Finding the pressure that gives HfSnO4 (R-3m) its wanted density

Which pressure gives HfSnO4 (R-3m) a density of 9.427 g/cm³, within 0.010 g/cm³, is the question here, and calculations with PET-MAD-S 1.6 in UPET settle it. Only the settings 0, 2.5, 5 and 7.5 GPa enter the calculations, so the answer must come from among them.

At 0 GPa, the first calculation yields 9.244 g/cm³. The value so far is too low. Since pressure raises the density, the search moves to 5 GPa, which gives 9.421 g/cm³. The value now falls within the tolerance, which ends the search after two runs.